Which of 12 crystals of space group Pm has a minimum direct gap of 4.69 eV, within 0.09 eV? The minimum direct gap is computed one candidate at a time with LAK in VASP. The crystal structures used here were relaxed with PBEsol first.

Known mean atomic mass of each candidate:

| candidate | mean atomic mass (u) |
|---|---|
| Cd4TeSe2S | 95.9 |
| Ge2SnN4 | 45.7 |
| TaVO5 | 44.6 |
| Zn4TeSe2S | 72.4 |
| YAlGa2N4 | 38.9 |
| YAlIn2N4 | 50.2 |
| MgZnCd2O4 | 47.3 |
| BaSnC2S2N2Cl2 | 44.3 |
| Hf2GeN4 | 69.4 |
| Si2GeN4 | 26.4 |
| YAl4Ga3N8 | 32.4 |
| Al4SbAs2P | 51.3 |

The choice uses a trend from earlier results for crystals of space group Pm: where the mean atomic mass is higher, the minimum direct gap is mostly smaller. The first candidate is YAl4Ga3N8, with a minimum direct gap of 3.50 eV. Fell short. Next, Si2GeN4, whose mean atomic mass is lower at 26.4 u, gives 4.70 eV. So this one matches 4.69 eV, and the search ends here.